Setting the minimum direct gap of GaAlN2 (P-4m2) through the choice of biaxial strain in the (110) plane

Using GPAW with TASK, we change the biaxial strain in the (110) plane for GaAlN2 (P-4m2) until its minimum direct gap lies within 0.02 eV of 4.24 eV. The calculations use structures relaxed previously with PBEsol. The available settings are -1.5, 0, +1.5 and +3 %, and no others.

At +1.5 %, the first result is 3.97 eV. Too low. With a single point the direction is unknown, so we try -1.5 %, which gives 4.23 eV. The result is close enough to 4.24 eV, and the search ends here.